Calculations with PBEsol in the unnamed plane-wave code, one candidate at a time, should find which of 12 cadmium-doped crystals has a maximum gap near the Fermi level of 3.37 eV within 0.20 eV.

The table below lists the change in volume per atom of every candidate, taken from earlier calculations.

\begin{tabular}{lrrr}
\hline
candidate & crystal structure & defect & change in volume (\%) \\
\hline
LaGaO3 & R-3c & Cd-doped, cell of 30 atoms & 3.6 \\
HfO2 & P2\_1/c & Cd-doped, cell of 24 atoms & 2.1 \\
Ga3InP4 & Amm2 & Cd-doped, cell of 32 atoms & -0.3 \\
Sc2S3 & Fddd & Cd-doped, cell of 40 atoms & 0.3 \\
LaYAl2O6 & R32 & Cd-doped, cell of 40 atoms & 4.2 \\
La3Au3Bi4 & I-43d & Cd-doped, cell of 40 atoms & 0.7 \\
AlCuSe2 & I-42d & Cd-doped, cell of 40 atoms & 2.7 \\
Sc2GaN3 & Cmc2\_1 & Cd-doped, cell of 36 atoms & 1.0 \\
ScGaIn2O6 & R3 & Cd-doped, cell of 40 atoms & 2.4 \\
GaIn3AsP3 & Cm & Cd-doped, cell of 32 atoms & -0.3 \\
SiO2 & P3\_221 & Cd-doped, cell of 54 atoms & 2.6 \\
GaIn3P4 & Amm2 & Cd-doped, cell of 32 atoms & -0.3 \\
\hline
\end{tabular}

Among cadmium-doped crystals, a larger change in volume per atom mostly goes with a larger maximum gap near the Fermi level, as earlier results show. The search uses this to choose its candidates.

The first candidate, Cd-doped ScGaIn2O6, gives 1.98 eV.

The result lies below the target. We therefore turn to Cd-doped LaGaO3, whose change in volume per atom of 3.6 % is larger, and obtain 3.27 eV.

This crystal is therefore the one the search looks for.